We want to find the pressure at which Cr2HF (P-4m2) has a density of states near the Fermi level of 1.090 states/eV per atom, to within 0.020 states/eV per atom. The calculations are done with PBEsol in CP2K. Keep in mind that calculations are possible at 0, 1.5, 3 and 6 GPa and at no other settings.

The starting point is 6 GPa, with a result of 1.034 states/eV per atom.

Because the opening run was made at an extreme setting and already gave a value that is too low, the search can only move in one direction. We continue with 1.5 GPa, which yields 1.126 states/eV per atom.

The last two runs, joined by a straight line, point to roughly 3.3 GPa. At 3 GPa, the nearest setting available, the result is 1.122 states/eV per atom.

The search ends without a match. The settings 3 GPa and 6 GPa are neighbours, and the target of 1.090 states/eV per atom lies between their results, but neither result is within the tolerance. The closer of the two is 3 GPa, with 1.122 states/eV per atom. A straight line between the two results reaches the target at about 4.1 GPa.

The following table summarises the runs in the sequence in which they were performed.

```
pressure (GPa)	DOS within 0.2 eV of the Fermi level (states/eV per atom)
6	1.034
1.5	1.126
3	1.122
```